At which strain along [001] under uniaxial stress does the volume per atom of TlCu4Se3 (P4/mmm) reach 18.529 Å³, within 0.008 Å³? Calculations with PBEsol in VASP answer this. We can run at -3, -2, -1 and 0 %. No other settings are possible.

First run: at -1 %, the value is 18.512 Å³.

The current value is too low. The next setting follows from physics, because stretching a crystal usually gives it more volume. We choose 0 %. It yields 18.554 Å³. No setting meets the target. The results for the neighbours -1 % and 0 % bracket 18.529 Å³, but both miss the tolerance. The nearest is -1 %, at 18.512 Å³. Linear interpolation puts the target near -0.6 %.